## Entropy at 298 K of MgRh (CsCl type) as a function of share of Rh replaced by Au

The task is to determine the share of Rh replaced by Au at which the entropy at 298 K of MgRh (CsCl type) reaches 30.10 J/(K·mol of atoms), within 0.60 J/(K·mol of atoms). This is addressed by calculations with PET-OMAD-S in UPET 0.3.1. Only the following settings can be evaluated: 0, 25, 50 and 100 %.

An initial run is made at 100 % and gives 40.21 J/(K·mol of atoms). The first run used the setting at one end of the available range, and its result was too high. Only settings on one side therefore remain, and the next run uses 25 %. It gives 30.43 J/(K·mol of atoms). The result agrees with the target of 30.10 J/(K·mol of atoms) within the tolerance, so no further runs are needed.